Crystals that contain lutetium: selection by band gap

Among 15 crystals that contain lutetium, one with a band gap of 2.838 eV (tolerance 0.100 eV) is sought. Candidates are calculated one by one using PBEsol in GPAW.

Earlier calculations give the following values of mean nearest-neighbour distance for the candidates.

```
candidate      structure  mean nearest-neighbour distance (Å)
LuCdGe            P6_3mc                                2.829
LuCuIN              P3m1                                2.166
LuScO3              P3m1                                2.144
Lu2MgS4           spinel                                2.519
LuAu           CsCl type                                3.015
LuMgHg2          Heusler                                3.027
LuRu3B2           P6/mmm                                2.303
LaLu4Sc3S12           Pm                                2.585
LuFe2        cubic Laves                                2.628
LuVO4           I4_1/amd                                1.796
LuAl2        cubic Laves                                2.871
Lu4Cu4Se7S          Imm2                                2.445
RbLuTe2             R-3m                                3.161
LuNbO4          I4_1/amd                                1.894
LaLuBiSb             R3m                                3.092
```

Earlier results for crystals that contain lutetium show that those with a larger mean nearest-neighbour distance mostly have a smaller band gap. This guides the choice of candidates.

Starting with RbLuTe2, the calculated band gap is 1.167 eV.

Too low. Moving to a smaller mean nearest-neighbour distance, LuFe2 (2.628 Å) is calculated and yields 0.000 eV.

The result for LuFe2 moved away from the target, against the rule of thumb. Mean nearest-neighbour distance is therefore not the only factor. The search continues. Since the result is below target, LuVO4 is chosen for its smaller mean nearest-neighbour distance of 1.796 Å. It gives 2.873 eV.

The search ends here with this crystal. Total: three runs.